I need the biaxial strain in the (010) plane at which ScAlN2 (C2/m) has a mean nearest-neighbour distance of 2.1009 Å, with a tolerance of 0.0008 Å. To find it I ran MACE-MPA-0+D3(BJ) calculations in MACE at several settings. I can run the calculation at -1.6, -0.8, 0, +0.8 and +1.6 % and at no other setting.

At 0 % the result is 2.0970 Å.

Status: the value is too low. From physics, stretching a crystal usually moves its atoms apart. I therefore ran +1.6 % next, which returned 2.1026 Å.

A straight line through the last two runs reaches the target at about +1.11 %. The nearest available setting is +0.8 %, which gives 2.1006 Å.

This value is acceptable, and I stopped the search.